Selecting films with (110) faces by their ionisation energy: a worked example

Which of 11 films with (110) faces has an ionisation energy of 6.5 eV, within 0.1 eV? The ionisation energy is calculated for one candidate at a time with PBEsol in Quantum ESPRESSO.

Earlier calculations give the mean nearest-neighbour distance of each candidate, as listed below.

| candidate | crystal structure | film | mean nearest-neighbour distance (Å) |
|---|---|---|---|
| CsKF2(110) | P4/mmm | 8.6 Å | 2.7195 |
| Hg2SeS(110) | Pmc2_1 | 3.7 Å | 2.4958 |
| Ba2AgSb(110) | Heusler | 11.6 Å | 3.4356 |
| Pb2TeSe(110) | Pmc2_1 | 6.3 Å | 2.9025 |
| PbO2(110) | rutile | 7.1 Å | 2.1250 |
| K2SiF6(110) | Fm-3m | 11.5 Å | 1.9393 |
| TiS2(110) | I-42d | 9.5 Å | 2.2362 |
| HfSiO4(110) | I4_1/amd | 4.6 Å | 1.7273 |
| BeTe(110) | zinc blende | 9.9 Å | 2.3914 |
| ZrTiO4(110) | C2/m | 10.9 Å | 1.8986 |
| Zn2CdO3(110) | I4/mmm | 6.7 Å | 2.1122 |

The choice is guided by earlier results for films with (110) faces. In these, the crystals with a larger mean nearest-neighbour distance mostly have a lower ionisation energy.

The first candidate is HfSiO4(110). Its ionisation energy comes out as 7.9 eV. The result is above the target. The next choice is a crystal with a larger mean nearest-neighbour distance: PbO2(110), at 2.1250 Å. It gives 7.6 eV. The value exceeds the target, so a crystal with a larger mean nearest-neighbour distance comes next. For Hg2SeS(110), with 2.4958 Å, the result is 5.3 eV. Linear estimate: a mean nearest-neighbour distance of about 2.3023 Å. Nearest candidate left: TiS2(110), with 2.2362 Å. Result: 6.5 eV. This matches the target of 6.5 eV within the tolerance, so this crystal is the one we are looking for.